We search 12 crystals of space group C2/m for a band gap of 0.832 eV, with a tolerance of 0.100 eV, calculating one candidate at a time with PBE+D3(BJ) in VASP 6.6.1.

The mean atomic mass needs no calculation, as it is known for all candidates. It is shown in the table below.

<table>
<tr><th>candidate</th><th>mean atomic mass (u)</th></tr>
<tr><td>TaPtSe4</td><td>115.32</td></tr>
<tr><td>GaTe</td><td>98.66</td></tr>
<tr><td>Sb4Se3S3</td><td>82.01</td></tr>
<tr><td>Mg2CdCl6</td><td>41.52</td></tr>
<tr><td>Li2Nb4O11</td><td>33.03</td></tr>
<tr><td>HgH4C4N2Cl2</td><td>27.04</td></tr>
<tr><td>Sb4Te3Se3</td><td>110.68</td></tr>
<tr><td>As2Se2S</td><td>67.97</td></tr>
<tr><td>NbBr4</td><td>82.50</td></tr>
<tr><td>ZrHfS4</td><td>66.33</td></tr>
<tr><td>Sn2TeSe3</td><td>100.32</td></tr>
<tr><td>Bi4Se3</td><td>153.26</td></tr>
</table>

In earlier results for crystals of space group C2/m, crystals with a higher mean atomic mass have usually had a smaller band gap. The search makes use of this trend. The first candidate is Sb4Te3Se3, whose band gap comes out at 0.000 eV. The result is below the target, so we move to a crystal with a lower mean atomic mass. We choose NbBr4 (82.50 u), which gives 0.787 eV. As this falls within the tolerance, the search ends with this crystal, after two runs in total.